### Searching crystals that contain niobium for a target effective electron mass

We look for a crystal with an effective electron mass of 1.44 mₑ, give or take 0.05 mₑ, among 9 crystals that contain niobium. The effective electron mass is computed for one candidate after another, with PBEsol in VASP. Below is the band gap of each candidate, as found in earlier calculations.

```
candidate,band gap (eV)
Ba3Nb2SnO9 (P6_3/mmc),1.77
NbSbO5 (Cmc2_1),2.51
NbInS2O2 (P2_1),1.51
LuNbO4 (P2/c),3.34
Li2Nb2PbO7 (I4/mmm),1.57
LaYNb2O8 (P2),3.36
LiNbAg2S4 (P-42m),1.48
NbBiO4 (Cmmm),1.35
NbCu3Se4 (P-43m),1.33
```

To pick the next candidate, it helps that in earlier results for crystals that contain niobium, those with a larger band gap mostly had a larger effective electron mass.

We start with Li2Nb2PbO7, which gives an effective electron mass of 0.43 mₑ.

That is too low, so a crystal with a larger band gap is next: LuNbO4, whose band gap is 3.34 eV. It gives 2.09 mₑ.

A linear estimate based on the last two results gives a band gap of roughly 2.65 eV. Among those left, NbSbO5 is closest at 2.51 eV. Its result is 1.45 mₑ.

This is the crystal we were looking for, so the search stops here.